The task: find the strain along [100] under uniaxial stress at which SiGeSnN4 (Pm) has a uniaxial stress of -0.574 GPa, to within 0.100 GPa. We compute with PET-OMat-S+D3(BJ) in UPET 0.3.1. The set of possible settings consists of -1, -0.5, +0.5 and +1 % and nothing in between.

We begin with +0.5 %. The result is 0.141 GPa. We know that more stretching needs more tensile stress. With the current value too high, this points to -0.5 %, which yields -0.529 GPa. That is close enough to the target -0.574 GPa, and the search ends. It takes two runs in total.